Picking from films with (11-20) faces by surface energy

I look for a surface energy of 1.526 J/m², within 0.090 J/m², among 13 films with (11-20) faces. The calculations are done with SevenNet-l3i5 in SevenNet 0.13.0, one crystal at a time.

For each candidate the mean nearest-neighbour distance is already available from earlier calculations. I list them here.

| candidate | crystal structure | film | mean nearest-neighbour distance (Å) |
|---|---|---|---|
| TiTaC2(11-20) | R-3m | 6.2 Å | 2.1108 |
| GeSnTeSe(11-20) | R3m | 6.3 Å | 2.6989 |
| MoN(11-20) | WC type | 8.5 Å | 2.1197 |
| Cd5Te2SeS2(11-20) | R3m | 4.3 Å | 2.5964 |
| CoPtSi4(11-20) | R-3m | 3.9 Å | 2.3183 |
| ZrB2(11-20) | P6/mmm | 7.8 Å | 2.0097 |
| GaInSbP(11-20) | P3m1 | 4.3 Å | 2.4607 |
| Ga2AsP(11-20) | P3m1 | 3.9 Å | 2.3351 |
| ScInCu2O4(11-20) | P-3m1 | 6.5 Å | 1.8950 |
| Ti2O(11-20) | CdI2 type | 4.5 Å | 2.0225 |
| Co2NiSi6(11-20) | P-3m1 | 3.8 Å | 2.2540 |
| Y2C(11-20) | R-3m | 8.9 Å | 2.3338 |
| FePd(11-20) | R-3m | 4.0 Å | 2.4294 |

Among films with (11-20) faces, a larger mean nearest-neighbour distance has mostly gone with a lower surface energy in earlier results, so I let that steer the search.

To begin, I calculate GeSnTeSe(11-20) and obtain a surface energy of 0.331 J/m². That is too low, so I turn to a crystal with a smaller mean nearest-neighbour distance: Y2C(11-20), at 2.3338 Å. It gives 1.090 J/m². A straight line through the last two results puts the target at a mean nearest-neighbour distance of about 2.1241 Å. Of the crystals left, MoN(11-20) comes nearest, at 2.1197 Å, and it gives 1.632 J/m². That is too high, so I turn to a crystal with a larger mean nearest-neighbour distance: Co2NiSi6(11-20), at 2.2540 Å. It gives 1.580 J/m². The result lies within the tolerance of the target, which makes this the crystal I wanted.